Using LDA in SIESTA 5.4.2, we calculate the maximum atomic spin moment of candidates from a set of 8 films that contain palladium, one at a time, until one lies within 0.090 μB of 1.953 μB. The crystal structures had been relaxed with PBE before these calculations.

Earlier calculations give the density of states near the Fermi level for each of the candidates, as listed below.

\begin{tabular}{lrrr}
\hline
candidate & crystal structure & film & DOS within 0.2 eV of the Fermi level (states/eV per atom) \\
\hline
FePd(11-20) & R-3m & 5.4 Å & 0.9 \\
Fe6CoPd(010) & – & 8 Å, Pd at the surface & 1.0 \\
Co2Pd(11-20) & CdI2 type & 3.9 Å & 1.3 \\
NiPd5(10-10) & P-3m1 & 9.6 Å & 2.0 \\
Ni2Pd(101) & I4/mmm & 7.7 Å & 1.9 \\
MnZnPd4(010) & P2\_1/m & 8.3 Å & 0.4 \\
Fe2CoPd(110) & P4/mmm & 7.8 Å & 0.9 \\
CoPd(11-20) & R-3m & 5.4 Å & 1.4 \\
\hline
\end{tabular}

We can use a trend from earlier results here. For films that contain palladium, those with a higher density of states near the Fermi level mostly have a smaller maximum atomic spin moment.

1. For NiPd5(10-10), the first crystal we try, the result is 0.880 μB.
2. We are below the target. The next crystal, CoPd(11-20), has a lower density of states near the Fermi level (1.4 states/eV per atom) and gives 2.042 μB.

That matches the target within the tolerance, and the search ends with this crystal.